For W3MoTe3Se4S (Pm), the shear strain between [100] and [010] giving a mean nearest-neighbour distance of 2.5467 Å within 0.0004 Å is searched for, using PET-MAD-S 1.6+D3(BJ) as implemented in UPET 0.3.1. The settings considered here are restricted to 0, +1.12, +2.25 and +3.38 %.

The first run, at +3.38 %, yields 2.5382 Å. The first calculation used the setting at one end of the range and gave a value below the target. The search was accordingly restricted to the remaining side, where +2.25 % yielded 2.5419 Å. A straight line through the last two runs reaches the target at about +0.8 %. The nearest available setting, +1.12 %, gives 2.5447 Å. A linear estimate from the last two runs places the target near +0.3 %. The closest setting available is 0 %, and it yields 2.5468 Å. The target is thus reached within the tolerance, and the search was completed after four runs.